# Adjusting the biaxial strain in the (001) plane to set the volume per atom of Ag3Pd3Sn2 (Pmm2)

Calculations at the PBE level in VASP 6.6.1 were used to locate the biaxial strain in the (001) plane at which Ag3Pd3Sn2 (Pmm2) attains a volume per atom of 18.13 Å³, to within 0.02 Å³. Runs can be carried out only at 0, +1, +2 and +3 %, with no intermediate settings.

We began at 0 %, which yields 17.73 Å³.

With the current value too low, the choice of the next setting follows from the fact that stretching a crystal usually gives it more volume. Accordingly, +1 % is calculated next and yields 17.85 Å³.

According to a linear estimate from the last two runs, the target is reached at about +3.3 %. At +3 %, the closest available setting, we find 18.12 Å³.

Since this is within the tolerance, the search is complete after three runs.